We calculate the mean nearest-neighbour distance of SiO2 (P3_121) with PET-OMat-S in UPET 0.3.1 at several values of the thickness of a film with (0001) faces until it equals 1.5928 Å within 0.0007 Å. Runs can be made at 7.3, 9.1, 10.9 and 12.7 Å only.

Start at 10.9 Å, which gives 1.6029 Å. The value exceeds the target. A second run at 12.7 Å, to find the direction, gives 1.6062 Å. The last step led away from the target. The other side, at 9.1 Å, gives 1.5983 Å. Not far enough yet. Further on, at 7.3 Å, the result is 1.5924 Å. The result is close enough to 1.5928 Å, so the search is complete after four runs.

In order, the runs were as follows.

```
thickness (Å)  mean nearest-neighbour distance (Å)
10.9                                        1.6029
12.7                                        1.6062
9.1                                         1.5983
7.3                                         1.5924
```